## Determination of the strain along [0001] under uniaxial stress at which Zn2TeS (R3m) attains a prescribed maximum zone-centre phonon frequency without LO shift

This problem asks for the strain along [0001] under uniaxial stress that brings the maximum zone-centre phonon frequency without LO shift of Zn2TeS (R3m) to 304.39 cm⁻¹, within 0.80 cm⁻¹. Each run is a PBEsol calculation in SIESTA. Calculations can be carried out only at the following settings: 0, +0.75, +1.5 and +2.25 %.

Starting at 0 %, the calculation gives 308.77 cm⁻¹.

The first run, at the extreme setting, gave a value that was too high, which leaves only one direction open. The run at +0.75 % comes next and yields 304.82 cm⁻¹. The result agrees with the target of 304.39 cm⁻¹ within the tolerance, so the search is complete after two runs.